This section locates, by LDA calculations in GPAW, the share of La replaced by Y for which the lattice parameter a of La3NbO7 (Cmcm) equals 11.059 Å within 0.030 Å. Calculations are available only at 0, 33.3, 50, 83.3 and 100 %.

We begin at 100 %, which gives 10.371 Å.

Starting from an extreme setting, the first run fell short of the target. With one side of the range excluded, 50 % was chosen next and gave 10.630 Å.

The direction was correct but the step too small. The run at 33.3 %, beyond the last one, yields 10.677 Å.

The last step went the right way, yet not far enough. A further run at 0 % gives 11.042 Å.

The target of 11.059 Å is thus met within the tolerance, and the search stops here.